## Target change in volume per atom among antimony-doped crystals

Search over 10 antimony-doped crystals for a change in volume per atom of 2.79 % within 0.09 %. Method: HSE12s in the unnamed code, one candidate per run. Each candidate's distance to the site's neighbours, taken from earlier calculations, is listed below.

| candidate | crystal structure | defect | mean distance to neighbours (Å) |
|---|---|---|---|
| Y5Si3 | P6_3/mcm | Sb-doped, cell of 32 atoms | 3.2677 |
| ZrSiO4 | I4_1/amd | Sb-doped, cell of 48 atoms | 2.2224 |
| BaRuO3 | R-3m | Sb-doped, cell of 30 atoms | 1.9716 |
| Mo3Ge | Pm-3n | Sb-doped, cell of 32 atoms | 2.7991 |
| Hf5Ge3 | P6_3/mcm | Sb-doped, cell of 32 atoms | 2.9823 |
| Nb3Si | Pm-3n | Sb-doped, cell of 32 atoms | 2.9256 |
| Ag | P6_3/mmc | Sb-doped, cell of 36 atoms | 2.9846 |
| Sc2BiP | P6_3/mmc | Sb-doped, cell of 32 atoms | 2.9377 |
| BaNb4O6 | P4/mmm | Sb-doped, cell of 33 atoms | 2.1966 |
| TaGe2 | P6_222 | Sb-doped, cell of 27 atoms | 2.8510 |

For antimony-doped crystals, earlier results link a larger distance to the site's neighbours mostly to a smaller change in volume per atom. The next candidate is picked accordingly.

1. The first candidate is Sb-doped Mo3Ge, with a change in volume per atom of 1.25 %.
2. Too low, hence Sb-doped ZrSiO4, with distance to the site's neighbours 2.2224 Å, which is smaller. It gives 0.41 %.
3. Sb-doped ZrSiO4 moves away from the target, so distance to the site's neighbours is not the only factor. Continuing. Since the value falls short of the target, the search moves to a smaller distance to the site's neighbours and takes Sb-doped BaRuO3 (1.9716 Å). Its result is 2.79 %.

So this crystal is the one sought.